A change in volume per atom of 2.58 %, within 0.10 %, is sought among 10 point defects in crystals that contain oxygen. For this purpose, the candidates are calculated individually with CP2K 2026.2 at the PBEsol level. The candidates are listed below together with their distance to the site's neighbours, taken from earlier calculations.

```
candidate  crystal structure                                                             defect  mean distance to neighbours (Å)
SnSiO4                  Cmmm                                                            12.5% N                           2.0737
CaLi2SiO4              I-42m                                         Ge-doped, cell of 32 atoms                           1.7782
BaHf2PbO6               Pmm2                                                            16.7% N                           2.1901
CaMoO4                I4_1/a                                          W-doped, cell of 48 atoms                           1.7887
La2BiO2               I4/mmm                                                              10% C                           2.3602
Sr2TiNbO6             P4/mmm                                                           16.7% As                           2.3008
Bi2SeO2               I4/mmm                                         Au-doped, cell of 25 atoms                           2.5683
RbLiTa2O6               Pmm2                                                            16.7% F                           2.2612
Si3SnO8                 Immm                                                           8.33% Ga                           1.9663
TiO2                I4_1/amd  Hf-doped, −1% biaxial strain in the (001) plane, cell of 30 atoms                           2.0290
```

Earlier results for point defects in crystals that contain oxygen show that those with a larger distance to the site's neighbours mostly have a larger change in volume per atom. This was used to guide the choice of candidates.

A first calculation is performed for Hf-doped TiO2 and yields a change in volume per atom of 1.75 %.

With the result below the target, SnSiO4 with 12.5% N is selected next for its larger distance to the site's neighbours of 2.0737 Å. This yields 1.76 %.

This result is too low, so a crystal with a larger distance to the site's neighbours is taken next: BaHf2PbO6 with 16.7% N, with a distance to the site's neighbours of 2.1901 Å. It gives 2.31 %.

A straight line through the last two results places the target at a distance to the site's neighbours of about 2.2472 Å. Of the remaining candidates, RbLiTa2O6 with 16.7% F (2.2612 Å) comes closest and gives 3.31 %.

No further candidate was identified. On the basis of the calculated values and the rule applied throughout the search, a distance to the site's neighbours between 2.1901 Å and 2.2612 Å would be required, and no untried crystal lies in this range. The closest value obtained was 2.31 %, for BaHf2PbO6 with 16.7% N.